Screening crystals that contain lanthanum for a desired band gap

This section searches 11 crystals that contain lanthanum for one whose band gap equals 2.19 eV, allowing a deviation of 0.20 eV. Each candidate is calculated separately in VASP 6.6.1 with r2SCAN.

The formation energy of each candidate is known from earlier calculations and is listed in the following table.

| candidate | formation energy (eV/atom) |
|---|---|
| NaLaTi2O6 (Fm-3m) | -3.34 |
| LaNi2P2 (I4/mmm) | -1.07 |
| La2LuAlO6 (P-6m2) | -3.59 |
| KLaHfO4 (P4/nmm) | -3.43 |
| LaScTiSnO6 (F-43m) | -3.09 |
| La6Ag2SiGeS14 (P3) | -1.83 |
| LaMg2Zn2 (I4/mmm) | -0.27 |
| La2Zn3Pt3 (Amm2) | -0.75 |
| LaCN2F (Cmcm) | -1.96 |
| La2BeSb2S (P-6m2) | -0.87 |
| La3AlO6 (Cmc2_1) | -3.70 |

Among crystals that contain lanthanum, a higher formation energy has generally been found to accompany a smaller band gap in earlier results. The selection of candidates is guided accordingly.

The search begins with La2Zn3Pt3, for which the calculation gives 0.00 eV. To raise the result, a candidate with a lower formation energy is selected, namely LaCN2F (-1.96 eV/atom). It yields 3.13 eV. Linear estimation from the two latest results indicates a formation energy of about -1.60 eV/atom. Of those remaining, La6Ag2SiGeS14 (-1.83 eV/atom) is the nearest, and it gives 2.28 eV. La6Ag2SiGeS14 meets the target with 2.28 eV, after three runs.